Locating the pressure that gives NaBr (rock salt) a chosen lattice parameter a

Target: a lattice parameter a of 5.85 Å for NaBr (rock salt), within 0.01 Å. The setting varied is pressure, and each run uses PET-OMAD-S in UPET. The available settings are limited to 0, 0.5, 1, 1.5 and 2 GPa.

A first run at 0 GPa yields 5.93 Å. With the result too high and given that pressure usually shortens the lattice parameters, the search moves to 0.5 GPa: 5.89 Å.

Drawing a straight line through the last two results gives about 1.00 GPa, so the next run is at 1 GPa, the nearest setting. It gives 5.85 Å. This is within the tolerance, so the search ends.